### Finding the strain along [010] under uniaxial stress at which SiSI2 (C2/m) reaches a given uniaxial stress

The task is to determine at which strain along [010] under uniaxial stress the uniaxial stress of SiSI2 (C2/m) comes to 0.676 GPa within 0.200 GPa. Each run is an rVV10 calculation in the unnamed plane-wave code. Runs are available only at -3, -1.5, +1.5 and +3 %, and no intermediate settings may be used.

We begin at -1.5 % and obtain -0.880 GPa. So far the value is too low. Since more stretching needs more tensile stress, the next setting should lie on the side that corrects this, and we therefore try +1.5 %, which gives 0.756 GPa. The run at +1.5 % gives 0.756 GPa, which is close enough to 0.676 GPa, so the search ends after two runs. By interpolation between the runs, the exact target of 0.676 GPa corresponds to about +1.35 %.